The question here concerns ZnGeO3 (R3c): for what share of Ge replaced by Si is its lattice parameter a equal to 4.83 Å, within 0.01 Å? I address it with HSE06, as implemented in the unnamed code. The available data are limited to the settings 0, 25, 75 and 100 %.

The run at 25 %, with which I began, gives 4.97 Å. Being above the target, this result calls for a second run to establish the direction. At 75 % I obtain 4.88 Å. That step was in the right direction but too short. The next run, further on at 100 %, gives 4.84 Å. This meets the target of 4.83 Å within the tolerance, which concludes the search.

The table below lists all the runs described above, in the order in which I made them.

| share replaced (%) | a (Å) |
|---|---|
| 25 | 4.97 |
| 75 | 4.88 |
| 100 | 4.84 |